**Search over strain along [001] under uniaxial stress for a chosen uniaxial stress of Cd5SeS4 (Imm2)**

The aim was to find the strain along [001] under uniaxial stress at which the uniaxial stress of Cd5SeS4 (Imm2) reached -0.523 GPa, within 0.050 GPa. Calculations with PET-MAD-S 1.6 in UPET were used. Runs were possible only at -2.4, -1.2, +1.2 and +2.4 %.

The first run, at -1.2 %, gave -0.270 GPa.

The last value came out too high. As more stretching needs more tensile stress, the appropriate side was clear, and -2.4 % produced -0.503 GPa.

As this lay within the tolerance, the search stopped here, having used two runs.